The aim here is to find the biaxial strain in the (0001) plane at which the density of Ti2NbN3 (P-3m1) comes to 6.25 g/cm³, within 0.01 g/cm³. Each step is a PET-OMat-S calculation run in UPET. Since calculations could be done at 0, +0.8, +1.6 and +2.4 % only, the question must be answered among these values.

The search opens with a run at 0 %, which gives 6.33 g/cm³.

Because stretching a crystal usually lowers its density and the current value is too high, the search moves to +0.8 %. The result there is 6.29 g/cm³.

A straight line through the last two runs reaches the target at about +1.60 %. The nearest available setting is +1.6 %, which gives 6.25 g/cm³.

This lies within the tolerance, so 6.25 g/cm³ counts as reached after three runs in total.